In this section, 12 crystals of space group P3m1 were searched for one with a Debye temperature of 383.40 K to within 20.00 K. The runs were made one after another with MACE-MPA-0 in MACE. For every candidate, the mean atomic mass had been known beforehand. The values are given below.

| candidate | mean atomic mass (u) |
|---|---|
| CoNi3PtGe | 84 |
| TaSi2C3 | 46 |
| NiRhRu2 | 91 |
| Al2In4PN5 | 51 |
| EuAl2GaAs | 70 |
| Al2Ga3InN6 | 38 |
| Ti3Nb3C2N4 | 42 |
| LuYO3 | 62 |
| LiAlS2 | 25 |
| CoNiRu2 | 80 |
| VSi3C4 | 23 |
| CuPdSn2 | 102 |

Among crystals of space group P3m1, a higher mean atomic mass had mostly gone with a lower Debye temperature in earlier results. The choice of candidates followed this trend. Starting with Al2Ga3InN6, the calculation gave 596.84 K. The value lay above the target. The next candidate therefore had a higher mean atomic mass: EuAl2GaAs, with 70 u, which gave 193.23 K. By a linear estimate through the last two results, the target lay at a mean atomic mass of about 55 u. Of those not yet calculated, Al2In4PN5, at 51 u, came closest. It gave 390.69 K. This crystal was therefore the one sought, and the search ended after three runs.